**The pressure at which BiFeO3 (R3c) attains a prescribed minimum direct gap**

At which pressure does BiFeO3 (R3c) reach a minimum direct gap of 1.121 eV, within 0.008 eV? This is answered with PBE calculations in Quantum ESPRESSO. Only the settings 0, 1.5, 3, 4.5 and 6 GPa are available for calculation.

The first run, at 0 GPa, gives 1.149 eV. At the starting setting, which lies at one end of the range, the value came out too high. All remaining candidates lie on one side of this setting. Of these, 1.5 GPa was run next. Its result is 1.117 eV.

The target is met within the tolerance. The search ends with this run. An interpolation between the runs gives about 1.31 GPa for exactly 1.121 eV.